**A crystal with a prescribed change in volume per atom from among point defects in crystals that contain selenium**

Which of 15 point defects in crystals that contain selenium reaches a change in volume per atom of 3.15 %, within 0.20 %? To answer this, I computed the change in volume per atom of one candidate at a time with SevenNet-0 in SevenNet.

The distance to the site's neighbours of every candidate is known from earlier calculations and is given in the following table.

```
candidate    crystal structure                      defect  mean distance to neighbours (Å)
ZnCd3HgSe5                  Cm  Br-doped, cell of 40 atoms                           2.9330
Mg3Se2S                  P-3m1                    8.33% Al                           2.6441
Cd3Hg3SeS5                P3m1                    6.67% Bi                           2.8115
VCu3Se4                  P-43m  Zn-doped, cell of 32 atoms                           2.4872
ZnSe                  wurtzite   B-doped, cell of 36 atoms                           2.1368
Cd3TeSe2                Cmc2_1  Cl-doped, cell of 36 atoms                           2.9049
BaAl2Se2S2                Cccm   O-doped, cell of 28 atoms                           1.7753
NaCrSe2                   R-3m  Ca-doped, cell of 28 atoms                           2.9596
Mg2Mn3AlSe8               R-3m  Ga-doped, cell of 28 atoms                           2.5064
ZnCd3Se2S2                P3m1   I-doped, cell of 32 atoms                           2.9464
InCuSe2                  I-42d  Co-doped, cell of 40 atoms                           2.4130
KAlTeSe                   Fmmm  Pb-doped, cell of 32 atoms                           2.9616
Sn4PbSe5                I4/mmm                      20% Cl                           3.1611
Mg2HgSeS2                 P3m1  Br-doped, cell of 24 atoms                           2.8892
MgHgSe2                   P3m1                    12.5% Sb                           2.7780
```

The choice of candidates was guided by earlier results for point defects in crystals that contain selenium, in which a larger distance to the site's neighbours was mostly accompanied by a larger change in volume per atom. I began with I-doped ZnCd3Se2S2 and found a change in volume per atom of 1.89 %. The value falls short of the target. I therefore chose a candidate with a larger distance to the site's neighbours, namely Pb-doped KAlTeSe (2.9616 Å), and obtained 2.80 %. The result lies below the target, which calls for a larger distance to the site's neighbours. I took Sn4PbSe5 with 20% Cl, at 3.1611 Å, and its calculation gave 3.25 %. The crystal thus meets the criterion, and the search was complete after three runs.